We look for the biaxial strain in the (001) plane at which the density of BaSnO3 (cubic perovskite) reaches 7.23 g/cm³, within 0.01 g/cm³, and answer this with SCAN calculations in VASP. At present the workflow accepts just the settings -0.5, 0, +0.5 and +1 %.

The first run, at 0 %, gives 7.18 g/cm³. The last run leaves the value too low. It is known that stretching a crystal usually lowers its density. Accordingly, the next run takes −0.5 %, giving 7.23 g/cm³. That meets the tolerance, and the search for 7.23 g/cm³ ends here.